ZrTiO4 (I-4m2): reaching a target band gap by varying the biaxial strain in the (001) plane

The band gap of ZrTiO4 (I-4m2) depends on the biaxial strain in the (001) plane. Which biaxial strain in the (001) plane gives 2.108 eV, within 0.010 eV? PBE calculations in VASP are used to find out. Runs are available only at -1.6, -0.8, 0, +0.8 and +1.6 %.

Run 1 at 0 % gives 2.194 eV. This is above the target. To find the direction, a second run is made at -1.6 %. It gives 2.337 eV. By a straight line through the last two results, the target lies near +0.96 %. So the next run is at +0.8 %. It gives 2.132 eV. The last step moved toward the target but stopped short. A run further on, at +1.6 %, gives 2.076 eV. No available setting hits 2.108 eV. Between +0.8 % and +1.6 % the result crosses the target, but both ends fall outside the tolerance. Nearest: +0.8 %, 2.132 eV. Straight-line estimate: about +1.14 %.